Searching elemental crystals for a target density of states near the Fermi level

Below, 14 elemental crystals are examined one at a time until one has a density of states near the Fermi level within 0.050 states/eV per atom of 0.626 states/eV per atom. Each density of states near the Fermi level is calculated with rVV10 in Quantum ESPRESSO.

The volume per atom of each candidate is known from earlier calculations and is listed below.

```
candidate,structure,volume per atom (Å³)
Be,hcp,7.82
Be,P4_2/mnm,7.91
W,bcc,16.40
Au,fcc,18.42
Au,bcc,18.52
Cu,fcc,12.12
Mo,fcc,16.38
Pb,bcc,32.29
Sc,bcc,24.42
Bi,Pm-3m,35.58
Na,bcc,35.27
Mg,hcp,22.44
Li,bcc,19.86
Ge,Pm-3m,20.20
```

The choice is guided by what earlier results show for elemental crystals: where the volume per atom is larger, the density of states near the Fermi level is mostly higher as well.

For the first candidate, W, the density of states near the Fermi level comes out as 0.442 states/eV per atom.

Since the value falls short of the target, Au (bcc) was taken next because of its larger volume per atom of 18.52 Å³. The result is 0.299 states/eV per atom.

With Au (bcc) the value moved the wrong way, despite its volume per atom. Other factors matter too, and the search goes on. Since the value falls short of the target, Mg was taken next because of its larger volume per atom of 22.44 Å³. The result is 0.381 states/eV per atom.

A straight line through the last two results puts the target at a volume per atom of about 34.15 Å³. Of the remaining candidates, Na comes nearest (35.27 Å³), and it gives 0.453 states/eV per atom.

Too low. Moving to a larger volume per atom, the search takes Bi, at 35.58 Å³, which returns 0.604 states/eV per atom.

So this is the crystal that was looked for, and no further candidates need to be checked.